At which biaxial strain in the (0001) plane does the isotopically pure lattice thermal conductivity at 300 K of AlN (wurtzite) come to 299 W/(m K), within 6 W/(m K)? I answered this with calculations using PET-OMat-S in UPET. Only -2, -1, 0, +1 and +2 % can be used as settings.

At -2 %, the first calculation yields 329 W/(m K).

First run: an extreme setting, and the value is too high. There is nothing further out in that direction, so the search moves the other way. -1 % gives 300 W/(m K).

With 300 W/(m K) at -1 %, the target is met after two runs.